Among 13 crystals that contain oxygen, one with a minimum direct gap of 3.514 eV within 0.200 eV is sought. Candidates are calculated one after another using HSE06@PBE in GPAW. All structures had been relaxed with PBEsol prior to the calculations reported here.

Already known for all candidates is the mean atomic mass, shown in the table below.

| candidate | structure | mean atomic mass (u) |
|---|---|---|
| Si2GeSnO8 | P2/m | 31 |
| ZrSn3O8 | P2 | 48 |
| LaTa2AgO7 | P4/mmm | 66 |
| LaAsO4 | I4_1/a | 46 |
| AlHO2 | Pnma | 15 |
| ZrSnPb2O6 | Amm2 | 72 |
| NaRhO2 | R-3m | 39 |
| YAgSO | P3m1 | 61 |
| Cd2Sb2O7 | Fd-3m | 53 |
| MgZn4O5 | P6_3mc | 37 |
| Rb2CdSe2O6 | R-3m | 49 |
| Si3GeO8 | P2/m | 24 |
| NaReO4 | I4_1/a | 46 |

Earlier calculations on crystals that contain oxygen indicate that mean atomic mass and minimum direct gap mostly move in opposite directions: a higher mean atomic mass usually accompanies a smaller minimum direct gap. The candidates are chosen accordingly.

The search begins with Si3GeO8, whose minimum direct gap comes out as 5.901 eV. This is too high, so a crystal with a higher mean atomic mass is taken next: LaAsO4, whose mean atomic mass is 46 u. It gives 6.198 eV. Against the expected trend, LaAsO4 gives a result further from the target. The mean atomic mass is evidently not the only factor, and the search goes on. Since the result is too high, ZrSnPb2O6 is chosen next for its higher mean atomic mass (72 u). Its calculation yields 3.385 eV. This crystal is therefore the one sought, and the search ends.